The aim of this part of the work was to locate the biaxial strain in the (0001) plane for which the density of C (R-3m) equals 2.33 g/cm³ within a tolerance of 0.01 g/cm³. The calculations were carried out with rev-vdW-DF2 in Quantum ESPRESSO. Since runs are possible only at -0.75, 0, +0.75 and +1.5 %, the answer is restricted to these values.

Starting at +1.5 %, we obtain 2.22 g/cm³. It is known that stretching a crystal usually lowers its density. As the current result was too low, this pointed to 0 % as the next setting, and the run there gave 2.29 g/cm³.

Drawing a straight line through the last two points suggests that the target is reached at roughly −0.86 %. At the nearest available setting, −0.75 %, the calculation yields 2.33 g/cm³. This value lies within the tolerance, so the search was complete after three runs.